Which pressure gives AlB7N8 (Cm) the desired density

For AlB7N8 (Cm), we search for the pressure that gives a density of 2.35 g/cm³ within 0.02 g/cm³. The runs use PBE+D3(BJ) in VASP. Calculations are available only at 0, 1, 2 and 4 GPa.

The first run, at 0 GPa, gives 2.30 g/cm³. Because pressure raises the density, a result that is too low points to 1 GPa. That setting gives 2.38 g/cm³. Results for 0 GPa and 1 GPa enclose the target of 2.35 g/cm³. These settings are neighbours, and both miss the tolerance. The best result is 2.38 g/cm³, for 1 GPa. Interpolating linearly gives an estimate of about 0.6 GPa.